# Adjustment of biaxial strain in the (001) plane to meet a density specification for HfTi2N3 (I4/mmm)

To find the biaxial strain in the (001) plane that brings the density of HfTi2N3 (I4/mmm) to 8.092 g/cm³ (within 0.010 g/cm³), a series of PBE calculations was run in VASP. Runs are available only at 0, +0.75, +1.5 and +2.25 %.

Starting at 0 % yields 8.387 g/cm³.

Current result: too high. It is known that stretching a crystal usually lowers its density. That points to +0.75 %, which gives 8.289 g/cm³.

The next setting comes from a straight line through the last two runs, which hits the target at roughly +2.26 %. Nearest available is +2.25 %, with 8.096 g/cm³.

The result meets the target (8.092 g/cm³) within tolerance. Search complete.